# Screening of crystals that contain nickel by net spin moment per atom

Which of 9 crystals that contain nickel has a net spin moment per atom of 0.522 μB, within 0.050 μB? Candidates were calculated one at a time with r2SCAN in VASP. Each candidate's mean nearest-neighbour distance, known from previous calculations, is shown in the table below.

| candidate | structure | mean nearest-neighbour distance (Å) |
|---|---|---|
| FeNi | CsCl type | 2.46 |
| MnNiRhGe | F-43m | 2.57 |
| NiBiO3 | R3m | 1.98 |
| Fe3Ni2AgPt6 | C2/m | 2.63 |
| FeNiCu5Pt | Amm2 | 2.52 |
| NiHgF3 | cubic perovskite | 2.18 |
| Cr3NiBi4 | P-3m1 | 2.81 |
| BaNiF4 | Cmc2_1 | 2.09 |
| Ca2NiWO6 | I4/m | 2.03 |

The candidates were ordered using earlier results for crystals that contain nickel: in those, a larger mean nearest-neighbour distance mostly meant a larger net spin moment per atom. For NiBiO3, the first candidate, the net spin moment per atom came out as 0.200 μB. The value was below the target. A larger mean nearest-neighbour distance was needed, and NiHgF3, at 2.18 Å, gave 0.496 μB. Its result matched 0.522 μB within the tolerance, which made it the crystal looked for.